For Ba2ZrTiO6 (P4/mmm), we search for the strain along [001] under uniaxial stress that brings the minimum direct gap to 2.276 eV, within 0.006 eV. Each run uses PBE in CP2K 2026.2. Only the settings -1.6, -0.8, 0, +0.8 and +1.6 % are available for a run, and the search stays within them.

Starting at 0 %, we find 2.262 eV. The value is too low, but one run cannot tell us the direction. So we try -1.6 % and obtain 2.301 eV. A linear estimate from the last two runs puts the target near -0.57 %. We run the nearest available setting, -0.8 %, and obtain 2.291 eV. The search ends without a setting that fits. The results for the neighbours -0.8 % and 0 % enclose the target of 2.276 eV, but each misses it by more than the tolerance. The best available choice is 0 %, which gives 2.262 eV, while a straight line between the two points reaches 2.276 eV at about -0.39 %.